Matching a target maximum zone-centre phonon frequency without LO shift within elemental crystals

Which of 10 elemental crystals has a maximum zone-centre phonon frequency without LO shift of 199 cm⁻¹, within 10 cm⁻¹? I calculate the maximum zone-centre phonon frequency without LO shift one candidate at a time with LDA in SIESTA.

Earlier calculations give the mean nearest-neighbour distance of each candidate:

| candidate | structure | mean nearest-neighbour distance (Å) |
|---|---|---|
| Ga | Cmce | 2.4594 |
| Co | hcp | 2.4091 |
| Hf | hcp | 3.0548 |
| Ni | hcp | 2.4151 |
| Sc | hcp | 3.1127 |
| V | hcp | 2.5493 |
| C | diamond | 1.5354 |
| Rh | hcp | 2.6519 |
| Se | P3_221 | 2.5085 |
| Co | Fd-3m | 2.3714 |

For elemental crystals, earlier results show mean nearest-neighbour distance and maximum zone-centre phonon frequency without LO shift mostly moving in opposite directions: a larger mean nearest-neighbour distance usually means a lower maximum zone-centre phonon frequency without LO shift. I pick candidates accordingly.

My first run is for Ni. The maximum zone-centre phonon frequency without LO shift is 317 cm⁻¹. That is too high, so I turn to a crystal with a larger mean nearest-neighbour distance: Se, at 2.5085 Å. It gives 199 cm⁻¹. The search ends with Se, at 199 cm⁻¹, after two runs.